At which share of Se replaced by S does Sb2TeSe2 (R-3m) have a lattice parameter c of 9.8424 Å, within 0.0200 Å? This is determined with PET-MAD-S 1.6+D3(BJ) calculations in UPET 0.3.1. Calculations can be set up at 0, 25, 50, 75 and 100 % and at no other settings.

A first calculation at 25 % yields 9.9864 Å. The result exceeds the target. A second run at 0 %, to find the direction, gives 10.0532 Å.

A linear estimate from the last two runs puts the target at about 79 %. The run at 75 %, the closest setting, gives 9.8538 Å. The target is met within the tolerance, which ends the search.

The table below lists all runs described above, in the order in which they were made.

| share replaced (%) | c (Å) |
|---|---|
| 25 | 9.9864 |
| 0 | 10.0532 |
| 75 | 9.8538 |